Which thickness of a film with (100) faces gives NiPb3P4 (I-42m) the wanted density of states near the Fermi level

The goal is the thickness of a film with (100) faces that brings the density of states near the Fermi level of NiPb3P4 (I-42m) to 0.67 states/eV per atom, with a tolerance of 0.02 states/eV per atom. The runs use PBE in VASP. We can run calculations only at 5.9, 8.9, 11.9 and 14.8 Å.

A first run at 14.8 Å returns 0.35 states/eV per atom. An extreme setting gives the first value, and that value is too low. The search therefore continues on the one remaining side with 8.9 Å, which returns 0.44 states/eV per atom. The direction is right, the step too small. A run further on, at 5.9 Å, yields 0.68 states/eV per atom. The result matches the target of 0.67 states/eV per atom within the tolerance, and the search stops after three runs.